**Finding the biaxial strain in the (100) plane that gives ZnCd2Te2Se (Imm2) the wanted mean nearest-neighbour distance**

This entry searches for the biaxial strain in the (100) plane at which the mean nearest-neighbour distance of ZnCd2Te2Se (Imm2) is 2.664 Å, allowing 0.001 Å. Stillinger-Weber calculations in LAMMPS supply the values. For reference, the settings that can be run are 0, +1, +2 and +3 %. Values in between cannot be computed directly.

The run at 0 % comes out at 2.652 Å. The value so far is too low. Since stretching a crystal usually moves its atoms apart, the next run moves to +1 %, which gives 2.660 Å. The direction was right, the step too short. At +3 % the value is 2.674 Å. A linear estimate from the last two points puts the target near +1.6 %. I run at +2 %, the closest setting, and get 2.667 Å. Between +1 % and +2 % the result passes the target of 2.664 Å, but neither of these two neighbouring settings lands within the tolerance. The nearest result is 2.667 Å, from +2 %. A straight-line estimate puts the target at about +1.6 %.